**Finding the pressure that gives Ga2SbAs (P-4m2) the lattice parameter a we want**

Our task is to find the pressure at which Ga2SbAs (P-4m2) has a lattice parameter a of 5.243 Å, within 0.003 Å. We shall do this by running PBE calculations in GPAW. Runs are possible at 0, 1, 2 and 3 GPa, and at no other settings in between or beyond these.

We begin at 0 GPa, which gives 5.303 Å. At the moment the value is too high. It helps to recall that pressure usually shortens the lattice parameters. Following this, we choose 2 GPa, and the result is 5.262 Å. If we draw a straight line through the last two results, it meets the target at roughly 2.9 GPa. We therefore run at 3 GPa, the closest available setting, and get 5.244 Å. That is close enough to the target of 5.243 Å, and we can stop.